## Searching crystals of space group Immm for a given formation energy

Which of these 12 crystals of space group Immm has a formation energy of −1.4535 eV/atom? We accept anything within 0.0700 eV/atom and check candidates one by one with PBEsol calculations in VASP.

The table below lists the mean nearest-neighbour distance for each candidate, taken from earlier calculations.

<table>
<tr><th>candidate</th><th>mean nearest-neighbour distance (Å)</th></tr>
<tr><td>Ta3Mo2C5</td><td>2.1943</td></tr>
<tr><td>Sr2CuS3</td><td>2.5023</td></tr>
<tr><td>Li9BiSb2</td><td>2.8167</td></tr>
<tr><td>Ti4NbN5</td><td>2.1042</td></tr>
<tr><td>Hf3GaN2</td><td>2.2457</td></tr>
<tr><td>Sr3Cu2O5</td><td>2.1206</td></tr>
<tr><td>Ge3TeSe2</td><td>2.8003</td></tr>
<tr><td>VPt2</td><td>2.6734</td></tr>
<tr><td>InSb</td><td>3.0053</td></tr>
<tr><td>InBi</td><td>3.1030</td></tr>
<tr><td>InAs</td><td>2.8268</td></tr>
<tr><td>Sc2GaN3</td><td>2.1690</td></tr>
</table>

Among crystals of space group Immm, earlier results show that a larger mean nearest-neighbour distance mostly comes with a higher formation energy. This guides which candidate we try next. Starting with Sr3Cu2O5, the formation energy is −2.0315 eV/atom. With the value below the target, Sr2CuS3 is tried next for its larger mean nearest-neighbour distance of 2.5023 Å. The result is −1.4709 eV/atom. This is the one, so we stop the search here.